### Finding the pressure at which AlCu3 (Fm-3m) reaches the wanted Drude plasma energy

I wanted to find the pressure at which AlCu3 (Fm-3m) has a Drude plasma energy of 9.49 eV (tolerance 0.02 eV), so I ran the unnamed code with r2SCAN at several settings. Of all the settings, only 0, 5, 10, 15 and 20 GPa are open to me for runs.

My first run, at 0 GPa, gave 9.28 eV. The value from my first run was too low, and that run had used the last setting available in that direction. That left one side only, so I tried 5 GPa and got 9.38 eV. The last two runs, joined by a straight line, point to about 10.5 GPa. I went with 10 GPa, the closest I could do, which gave 9.48 eV. Close enough to the target, so I stopped here.